**A beginner's guide to choosing among crystals that contain selenium by volume per atom**

Our question: among 8 crystals that contain selenium, which one has a volume per atom of 27.926 Å³, to within 0.400 Å³? Each candidate is calculated separately with SevenNet-l3i5 in SevenNet.

For every candidate, the mean atomic mass is already known. The table lists it.

| candidate | structure | mean atomic mass (u) |
|---|---|---|
| MgZnHg2Se4 | I-42m | 100.8 |
| CdHg3Se4 | R3m | 128.8 |
| LuTiSeO6 | P312 | 44.2 |
| Pb4SeS3 | C2/m | 125.5 |
| Ga5CuSe8 | F-43m | 74.6 |
| Zn5Sn2SeS6 | R3m | 59.7 |
| Bi8TeSe3O8 | C2/m | 108.2 |
| SnPbSe2 | R-3m | 121.0 |

Earlier results for crystals that contain selenium show that those with a higher mean atomic mass mostly have a larger volume per atom. We can use this to guide our choice.

1. Starting with CdHg3Se4, we get a volume per atom of 30.674 Å³.
2. To bring the value down toward the target, we try Bi8TeSe3O8, with a lower mean atomic mass of 108.2 u. The result is 19.497 Å³.
3. From a linear estimate through the last two points, the target lay near a mean atomic mass of 123.7 u. The nearest candidate left was Pb4SeS3, with 125.5 u. Its result was 27.835 Å³.

This crystal matches the target closely enough, and the search is complete.